Among 11 crystals of space group Imm2 that contain arsenic, one with a band gap of 0.22 eV, within 0.04 eV, was sought. Candidates were calculated one after another with r2SCAN, using the unnamed plane-wave code. Structural relaxation had been done beforehand with PBE. Below, the already known mean atomic mass is listed for every candidate.

| candidate | mean atomic mass (u) |
|---|---|
| Al2Ga3SbAs4 | 68.46 |
| BaMnPbAs | 118.60 |
| In3As2P | 87.55 |
| GaIn4As5 | 90.36 |
| In5AsN4 | 70.50 |
| GeAs2Te2S2 | 77.40 |
| Ga2InAs3 | 79.84 |
| Ta2AsP | 116.95 |
| Al3As2P | 43.63 |
| Ga3As2P | 65.00 |
| In5AsP4 | 77.29 |

Earlier results for crystals of space group Imm2 that contain arsenic showed that those with a higher mean atomic mass mostly had a smaller band gap, and this guided the choice of candidates.

First, In5AsP4 was taken, giving a band gap of 0.62 eV.

Since the value exceeded the target, the next candidate was GaIn4As5, with a higher mean atomic mass of 90.36 u. Its result was 0.00 eV.

A straight line through the last two results put the target at a mean atomic mass of about 85.72 u. Of the remaining candidates, In3As2P came nearest, at 87.55 u, and it gave 0.17 eV.

The value lay below the target, so Ga2InAs3, with a lower mean atomic mass (79.84 u), followed. It gave 0.24 eV.

The search ended here, since this was the crystal that had been sought.